# Finding the thickness of a film with (11-20) faces that gives MgCdSe2 (R3m) the electron affinity we want

Which thickness of a film with (11-20) faces gives MgCdSe2 (R3m) an electron affinity of 3.871 eV, to within 0.020 eV? We find out by calculating with PBEsol in VASP 6.6.1. We take the crystal structures as relaxed beforehand with r2SCAN, and compute everything here on top of them. The settings we can actually compute are 4.3, 6.5, 8.6 and 10.8 Å, and that is the full list.

At 4.3 Å, our first calculation gives 3.664 eV. Starting at an end of the range, we get a value that is too low. That leaves one direction to search in. 8.6 Å comes next and gives 4.065 eV.

Since 4.3 Å and 8.6 Å bracket the target, we go to 6.5 Å, between the two, and get 3.869 eV. This one lands close enough to 3.871 eV, inside the tolerance, and the search ends.

The table below lists every run from above, in the order we ran them.

```json
[
  {"thickness (Å)": 4.3, "electron affinity (eV)": 3.664},
  {"thickness (Å)": 8.6, "electron affinity (eV)": 4.065},
  {"thickness (Å)": 6.5, "electron affinity (eV)": 3.869}
]
```